**Finding a target Young's modulus among crystals of space group Cm**

The task is to find, among 15 crystals of space group Cm, a crystal with a Young's modulus of 249.6 GPa, within 10.0 GPa. We calculate the Young's modulus for one candidate after another, with PET-MAD-S 1.6 in UPET. Earlier calculations provide the mean nearest-neighbour distance of every candidate, which we collect here.

| candidate | mean nearest-neighbour distance (Å) |
|---|---|
| Zr4HfNbN6 | 2.25 |
| Ga5InN6 | 1.96 |
| Ga5AsN4 | 2.00 |
| Mg3Zn2Cd3Se3S5 | 2.44 |
| AlGa2AsP2 | 2.38 |
| Al3B5As4N4 | 1.77 |
| Zn7Te5SeS | 2.52 |
| Al5Ga3Sb4As4 | 2.52 |
| Al4Ga2Sb5As | 2.60 |
| In6SbAs3P2 | 2.61 |
| Si4GeC5 | 1.89 |
| Si7GeSn4 | 2.45 |
| Ge2Sn2Te3Se | 2.84 |
| AlGa2P2N | 2.08 |
| Al2GaAsN2 | 2.01 |

Among crystals of space group Cm, a larger mean nearest-neighbour distance has mostly gone together with a lower Young's modulus in earlier results. This helps us decide which candidate to try next. For Al2GaAsN2, the first crystal we calculate, the Young's modulus is 200.5 GPa. That lies below the target, so we look for a smaller mean nearest-neighbour distance. The choice is Si4GeC5, whose mean nearest-neighbour distance is 1.89 Å, and the result is 399.4 GPa. The result is above the target. We therefore choose a candidate with a larger mean nearest-neighbour distance, namely Ga5AsN4 at 2.00 Å, and obtain 215.8 GPa. The last two results give a linear estimate. The target should lie at a mean nearest-neighbour distance of about 1.98 Å. Among those left, Ga5InN6 is closest at 1.96 Å. It yields 246.4 GPa. Since this falls within the tolerance, this crystal is the answer, found after four runs.